### Which strain along [0001] under uniaxial stress gives Ga3InSe3S (P3m1) the wanted volume per atom

The volume per atom of Ga3InSe3S (P3m1) is to be brought to 25.116 Å³ (tolerance 0.020 Å³) by varying the strain along [0001] under uniaxial stress. Each run uses PET-OMat-S+D3(BJ) in UPET. Available settings for the runs: 0, +0.5, +1 and +1.5 %. No other values can be run.

Initial setting 0 %. Result: 25.001 Å³. Current value: too low. Since stretching a crystal usually gives it more volume, the next setting is +0.5 %. Result: 25.114 Å³. The target was 25.116 Å³, and this result is within tolerance. Done.